### Determination of the shear strain between [100] and [001] required for a target band gap in AlGa2N3 (I-4m2)

The shear strain between [100] and [001] at which the band gap of AlGa2N3 (I-4m2) reaches 2.380 eV, within 0.007 eV, was determined from PBEsol calculations performed with VASP. Only the settings 0, +1.5, +3 and +4.5 % could be sampled in the calculations.

The first calculation, performed at 0 %, yielded 2.409 eV. The first run sat at the edge of the available settings and exceeded the target. The search therefore moved inward to +1.5 %, where the result was 2.385 eV. The deviation from the target of 2.380 eV is smaller than the tolerance, and the search was stopped at this point.